Target: a volume per atom of 17.263 Å³ within 0.010 Å³ for SrO2 (Cmcm). Variable: strain along [001] under uniaxial stress. Calculations: r2SCAN+D3(BJ), the unnamed code. The admissible settings are 0, +0.75, +1.5 and +2.25 %, and no others.

First run, at 0 %: 17.126 Å³.

It is known that stretching a crystal usually gives it more volume. With the value too low, the search moves to +1.5 %, which gives 17.264 Å³.

That meets the target of 17.263 Å³ within the tolerance, so no further run is needed.